The band gap of La2GeI2 (R-3m) as a function of pressure, with a search for a target value

I look for the pressure at which the band gap of La2GeI2 (R-3m) comes to 0.15 eV, within 0.02 eV, using rev-vdW-DF2 in VASP. My calculations cover 0, 2, 4 and 8 GPa and nothing else.

I start at 0 GPa, which gives 0.36 eV. At the extreme setting used first, the computed value is too high. The remaining settings lie on a single side, and 4 GPa is taken next. It gives 0.15 eV. That is close enough to the target of 0.15 eV, and the search ends here.